The mean nearest-neighbour distance of W3MoTe4Se4 (Pmm2) as a function of the biaxial strain in the (010) plane

For W3MoTe4Se4 (Pmm2), the mean nearest-neighbour distance depends on the biaxial strain in the (010) plane. The aim is a mean nearest-neighbour distance of 2.604 Å, within 0.001 Å. We calculate it with PET-OMat-S+D3(BJ) in UPET. Only the settings -1.5, 0, +1.5 and +3 % can be computed. Values between them are not available.

The first setting is +3 %. It gives 2.612 Å.

The current value is too high. We recall that stretching a crystal usually moves its atoms apart. This points to 0 % as the next setting, and the calculation gives 2.596 Å.

A straight line through the two latest results suggests about +1.5 %. Since +1.5 % is the nearest setting, we run there. It gives 2.604 Å.

That value falls within the tolerance, and the search stops here.